The target is a Young's modulus of 70.17 GPa, with a tolerance of 7.00 GPa, among 11 crystals that contain manganese. Each candidate is calculated separately with PET-OMat-S in UPET.

The table lists the volume per atom for each candidate, as obtained in earlier calculations.

| candidate | volume per atom (Å³) |
|---|---|
| MnFeNi2P2 (Pmn2_1) | 11.153 |
| NbMnB (P-62m) | 11.246 |
| MnRhB2P2 (Pm) | 11.144 |
| TaMnAl10 (P312) | 15.375 |
| Mn2CoCuGeSn (P-6m2) | 14.162 |
| MnSb4 (C2/m) | 26.880 |
| Mn3ZnGa2Co2N2 (Fmmm) | 11.321 |
| MnFeCo2 (Pmmm) | 10.553 |
| Hf2VMn4W (R-3m) | 14.085 |
| Mn6GaBi (P-6m2) | 13.742 |
| MnFeNi3Pt3 (Pmm2) | 13.184 |

Earlier results for crystals that contain manganese show that those with a larger volume per atom mostly have a lower Young's modulus. That guides the choice of the next candidate.

I started with MnFeNi2P2 and got a Young's modulus of 172.78 GPa. The result is above the target, so I moved to a crystal with a larger volume per atom, namely TaMnAl10 at 15.375 Å³. It gives 175.40 GPa. The value for TaMnAl10 went away from the target despite its volume per atom, so that property alone does not settle it. The search goes on from here. To bring the value down, the next candidate has a larger volume per atom: MnSb4 (26.880 Å³). The result is 71.68 GPa. That is within the tolerance, so this crystal is the one being looked for.